### A search among crystals that contain iodine for a crystal with a given minimum direct gap

The minimum direct gap of 13 crystals that contain iodine is to be calculated with LDA in CP2K 2026.2, one candidate at a time, until one meets 0.81 eV within 0.10 eV. The table below gives the formation energy of each candidate, taken from earlier calculations.

| candidate | structure | formation energy (eV/atom) |
|---|---|---|
| BiI3 | R-3 | −0.821 |
| Tl3I2Br | P4/mmm | −0.911 |
| La2I3Cl3 | Amm2 | −2.292 |
| Ca2AsI | R-3m | −1.650 |
| In2IBr | Amm2 | −0.808 |
| Sb2AsI2Cl | Pmc2_1 | −0.458 |
| CdPbI4 | R-3m | −0.945 |
| LaSc2S4I | P4/mmm | −1.956 |
| MgZnI2Br2 | Pmm2 | −1.250 |
| Ca2IBr3 | P-6m2 | −2.081 |
| La2I3F3 | Amm2 | −2.957 |
| LaIO | P4/nmm | −3.140 |
| La2I3Br3 | Amm2 | −2.192 |

Earlier results for crystals that contain iodine show that those with a higher formation energy mostly have a smaller minimum direct gap, and this guided the choice of candidates.

The first candidate is Tl3I2Br, whose minimum direct gap comes out as 1.54 eV. This is too high, so a crystal with a higher formation energy comes next: Sb2AsI2Cl, whose formation energy is −0.458 eV/atom. It gives 0.66 eV. A straight line through the last two results puts the target at a formation energy of about −0.535 eV/atom. Of the remaining candidates, In2IBr comes closest (−0.808 eV/atom), and it gives 0.86 eV. The search thus ends with this crystal as the one that was sought.